Finding the biaxial strain in the (001) plane that gives YPbPS (P4/mmm) a set maximum zone-centre phonon frequency without LO shift

Task: find the biaxial strain in the (001) plane at which the maximum zone-centre phonon frequency without LO shift of YPbPS (P4/mmm) reaches 271 cm⁻¹ within 4 cm⁻¹, using PBE calculations in VASP 6.6.1. Only the settings -4.5, -3, -1.5 and 0 % are available for runs.

First, at 0 %, the result is 199 cm⁻¹. With the extreme setting the value is too low, which leaves settings on one side only. −1.5 % comes next and gives 218 cm⁻¹. Drawing a straight line through the last two results gives roughly −5.7 %. The closest setting, −4.5 %, yields 272 cm⁻¹. This lies within the tolerance. Done after three runs.